### Adjustment of strain along [001] under uniaxial stress toward a set uniaxial stress for HfSeS (P2_1/m)

The target was a uniaxial stress of 2.0 GPa for HfSeS (P2_1/m), within 0.2 GPa, reached by varying the strain along [001] under uniaxial stress. The calculations used PBE+D3(BJ) in GPAW. Runs were possible only at -1.6, -0.8, +0.8 and +1.6 %.

At -0.8 %, the first run gave -1.0 GPa.

It is known that more stretching needs more tensile stress. Because the current value was too low, +0.8 % was chosen next. It gave 1.0 GPa.

A linear estimate from the last two runs put the target near +1.60 %. The run at +1.6 %, the closest setting available, gave 1.9 GPa.

As this lay within the tolerance, the search stopped here, having used three runs.